**Finding the biaxial strain in the (111) plane that gives CdTe (zinc blende) a chosen band gap**

For CdTe (zinc blende), the task is to find the biaxial strain in the (111) plane at which the band gap equals 0.51 eV to within 0.01 eV. The runs below are PBEsol calculations done in GPAW 26.7.0. The set of allowed settings is limited to 0, +1, +2 and +3 %.

As a starting point, we take 0 %. The result is 0.67 eV. The first run used a setting at one end of the range, and its value came out too high. Only settings on one side remain, so the next run uses +2 %. It gives 0.51 eV. That is close enough to 0.51 eV, and no further runs are needed.